The aim is a mean nearest-neighbour distance of 2.3642 Å for NiPdSi2 (Pmn2_1), within 0.0005 Å, by changing the strain along [001] under uniaxial stress. Each setting was calculated with PBE, using CP2K. Keep in mind that we can only run the calculations at 0, +1, +2 and +3 %, so the answer has to be one of those settings.

A first run at 0 % gives 2.3610 Å. The current result is too low, and stretching a crystal usually moves its atoms apart. Putting those two together, the next setting to try was +1 %. It gave 2.3645 Å. The run at +1 % gives 2.3645 Å, which is within the tolerance. That makes two runs altogether. Exactly 2.3642 Å would lie at about +0.91 %, judging by interpolation between the runs.